**Which biaxial strain in the (010) plane gives CdSnO3 (C2/m) the mean nearest-neighbour distance we want?**

For CdSnO3 (C2/m), the aim is a mean nearest-neighbour distance of 2.0535 Å, within 0.0010 Å. The question is what biaxial strain in the (010) plane gets there, and PBEsol calculations in VASP answer it. The calculations can only be run at a fixed set of settings: -1, 0, +1 and +2 %.

To begin with, a calculation at 0 % yields 2.0500 Å.

The result so far is too low, and physics points the way: stretching a crystal usually moves its atoms apart. Moving accordingly to +1 % gives 2.0572 Å.

The search ends without a match. The settings 0 % and +1 % are neighbours, and the target of 2.0535 Å lies between their results, yet neither comes within the tolerance. The closer of the two is 0 %, with 2.0500 Å, and a straight line between the two results reaches the target at about +0.5 %.